Goal: find the biaxial strain in the (0001) plane that brings the density of CdHgTeSe (P3m1) to 6.44 g/cm³ within 0.01 g/cm³, using PBE calculations in VASP 6.6.1. I can run the calculation at -3, -2, -1 and 0 % and at no other setting.

At -3 % the result is 6.68 g/cm³.

The value so far is too high. Since stretching a crystal usually lowers its density, I moved to -2 %, which gave 6.60 g/cm³.

From the last two runs, a linear estimate points to about 0.0 %, so I chose 0 % as the nearest available setting. It gives 6.44 g/cm³.

The result is within tolerance of the target, so no further runs are needed. Total: three runs.